### Finding the biaxial strain in the (0001) plane that gives CoCuPt (P3m1) the wanted density

Question: which biaxial strain in the (0001) plane brings the density of CoCuPt (P3m1) to 13.67 g/cm³, within 0.03 g/cm³? We use PBEsol calculations in VASP 6.6.1 to find out. Pick the setting from this list: -1.6, -0.8, 0, +0.8 and +1.6 %. Other values cannot be run.

The search starts at 0 %, with a result of 13.96 g/cm³.

The current value is too high. Because stretching a crystal usually lowers its density, the next setting is +1.6 %. This run gives 13.69 g/cm³. We are close enough to 13.67 g/cm³ now, so we stop. In total we made two runs.